Finding the biaxial strain in the (0001) plane that gives AlGa2P3 (P3m1) a target density

This workflow looks for the biaxial strain in the (0001) plane that brings the density of AlGa2P3 (P3m1) to 3.39 g/cm³, with a tolerance of 0.01 g/cm³. The calculations use r2SCAN in GPAW 26.7.0. Runs are available only at the following settings: -1, 0, +1 and +2 %.

A first run is made at 0 %. It gives 3.49 g/cm³.

The next setting follows from the fact that stretching a crystal usually lowers its density. Since the value so far is too high, the run is made at +1 %, and the result is 3.44 g/cm³.

A linear estimate from the last two results places the target near +2.0 %. The next run is therefore at +2 %, the closest setting available, and it gives 3.39 g/cm³.

The search is complete after three runs, because this value is within the tolerance.